## Tuning the lattice parameter a of AlAgO2 (R-3m) by share of Al replaced by Sc

For AlAgO2 (R-3m), the share of Al replaced by Sc giving a lattice parameter a of 3.1056 Å, within 0.0200 Å, is located through MACE-MPA-0+D3(BJ) calculations in MACE. Permitted settings for the runs are 0, 33.3, 66.7 and 100 %. Intermediate values are not available.

Starting at 100 % gives 3.2035 Å. The first run already used a setting at the end of the range, and its value came out too high. That leaves only the settings on one side of it, so the next run uses 66.7 %. It gives 3.0960 Å. That meets the target within the tolerance. The search stops here after two runs. An interpolation between runs puts the exact value of 3.1056 Å near 69.7 %.